Locating the strain along [100] under uniaxial stress that yields a desired uniaxial stress for MnFeCo2Ni4 (Pmm2)

This section locates the strain along [100] under uniaxial stress at which the calculated uniaxial stress of MnFeCo2Ni4 (Pmm2) equals 2.92 GPa, within 0.30 GPa. All runs use MACE-MPA-0 in MACE. Calculations are available only at -2, -1, +1 and +2 %.

The first run, at -2 %, gives -2.62 GPa.

-1 % is chosen next because the value is too low and more stretching needs more tensile stress. This run gives -1.31 GPa.

A straight line through the last two runs reaches the target at about +2.2 %. The nearest available setting, +2 %, gives 2.98 GPa.

This lies within the tolerance, and the search ends after three runs.